## Which pressure gives TiAl3 (I4/mmm) the wanted c-axis thermal expansion coefficient at 300 K

At which pressure does the c-axis thermal expansion coefficient at 300 K of TiAl3 (I4/mmm) come to 10.2 ×10⁻⁶/K, within 0.3 ×10⁻⁶/K? This was answered with PET-OMAD-S calculations in UPET 0.3.1. Runs were possible only at 0, 1.5, 3 and 6 GPa.

Run 1 was made at 0 GPa and gave 15.5 ×10⁻⁶/K. An initial value above the target, obtained at the limit of the range, left settings on only one side to try. Next was 1.5 GPa: 13.6 ×10⁻⁶/K. A linear estimate from the last two runs put the target near 4.2 GPa. The run at 3 GPa, the closest setting available, gave 11.9 ×10⁻⁶/K. The last step went the right way but not far enough, so the next run was at 6 GPa. It gave 10.3 ×10⁻⁶/K. This was close enough to 10.2 ×10⁻⁶/K to end the search. In total it took four runs.

The table below records every run from this study in the order it was carried out.

| pressure (GPa) | c-axis thermal expansion coefficient at 300 K (×10⁻⁶/K) |
|---|---|
| 0 | 15.5 |
| 1.5 | 13.6 |
| 3 | 11.9 |
| 6 | 10.3 |